**Choosing the pressure that gives ZnHgSe2 (P3m1) a wanted mean nearest-neighbour distance**

The task is to find the pressure that gives ZnHgSe2 (P3m1) a mean nearest-neighbour distance of 2.5715 Å. The result may differ from the target by 0.0010 Å. Each run uses PBE in SIESTA 5.4.2. Runs can be carried out at 0, 0.5, 1 and 1.5 GPa and at no other settings.

At 0 GPa, the first run gives 2.5940 Å. At this point the value is too high. The relevant fact is that pressure usually brings the atoms closer together. This points to 0.5 GPa as the next setting. The run gives 2.5862 Å. Drawing a straight line through the last two results gives about 1.44 GPa for the target. The nearest setting available is 1.5 GPa. It yields 2.5710 Å. This value is close enough to 2.5715 Å. The search ends after three runs.